We are looking among 14 crystals of three elements for one with a transverse speed of sound of 2.0 km/s, to within 0.1 km/s. Each candidate is calculated separately with MACE-MPA-0 in MACE 0.3.16. For each candidate, the volume per atom is known from earlier calculations and is given in the following table.

| candidate | structure | volume per atom (Å³) |
|---|---|---|
| Ti5SnN8 | R-3m | 11.30 |
| HfTa3C4 | C2/m | 11.43 |
| TaNbCo6 | Fm-3m | 12.18 |
| GaInAs2 | P-4m2 | 26.68 |
| Hf3W2N5 | R-3m | 11.15 |
| K5Sr2As3 | I4/mmm | 35.85 |
| IrWO4 | I4_1md | 11.65 |
| Al4As3P | Pmm2 | 22.66 |
| Ge3PbO8 | C2/m | 10.87 |
| ScAlO3 | R3 | 10.26 |
| HfTiN2 | P4/mmm | 10.76 |
| W4MoN5 | P-6m2 | 9.86 |
| Ni2SiGe | P2_1/c | 12.89 |
| Fe8Co7Ni | P4/mmm | 11.68 |

Among crystals of three elements, a larger volume per atom mostly goes with a lower transverse speed of sound, according to earlier results. This tells us where to look first.

We start with ScAlO3, which gives 5.0 km/s. To bring the value down we choose a larger volume per atom: GaInAs2 has 26.68 Å³ and gives 2.2 km/s. Too high. The next candidate is K5Sr2As3, with a larger volume per atom of 35.85 Å³, and it gives 2.0 km/s. This is close enough to the target of 2.0 km/s, and the search ends with this crystal after three runs.